Which biaxial strain in the (001) plane brings the density of MnZnCdS3 (Imm2) to 4.331 g/cm³, within 0.004 g/cm³, can be answered with PBEsol calculations in GPAW, and that is what was done here. Keep in mind that the available settings are limited to -1.5, -0.75, 0, +0.75 and +1.5 %.

A first calculation at 0 % comes out at 4.319 g/cm³. At this point the result is too low. We know that stretching a crystal usually lowers its density, so the search moves to -1.5 %, and that run gives 4.365 g/cm³. The target is bracketed by the runs at -1.5 % and 0 %. Trying -0.75 %, which lies between the two, gives 4.341 g/cm³. Both -0.75 % and 0 % were run, and the target of 4.331 g/cm³ sits between their results, but neither is close enough to count. Of the two, -0.75 % is closer at 4.341 g/cm³. Drawing a straight line between the two results gives an estimate of about -0.41 %.